The objective was a band gap of 0.50 eV (tolerance 0.01 eV) for TiBr2F2 (Cmmm), adjusted through the biaxial strain in the (010) plane. Runs were done in GPAW with PBE+D3(BJ). The available runs covered -0.8, 0, +0.8 and +1.6 %, and nothing in between or beyond.

At 0 %, the initial run yielded 0.55 eV.

The result exceeded the target, and a single run did not show which way to go. A second run at -0.8 % gave 0.50 eV.

The result met the target of 0.50 eV within the tolerance, so no further runs were made.